## Finding the thickness of a hydrogen-capped film with (10-11) faces that gives Si (P6_3/mmc) a set ionisation energy

We want the thickness of a hydrogen-capped film with (10-11) faces at which the ionisation energy of Si (P6_3/mmc) reaches 4.709 eV, within 0.030 eV. TASK calculations in VASP answer this. All structures are first relaxed with HSE06. Only then do we compute the values. We can run the calculation only at 4.4, 7.3, 10.3 and 13.2 Å.

Run one uses 4.4 Å and yields 5.240 eV.
The first run used a setting at one end of the range and gave a value that is too high. Only settings on one side remain. The next run therefore uses 10.3 Å, which gives 4.705 eV.
That is close enough to 4.709 eV, and we stop here after two runs.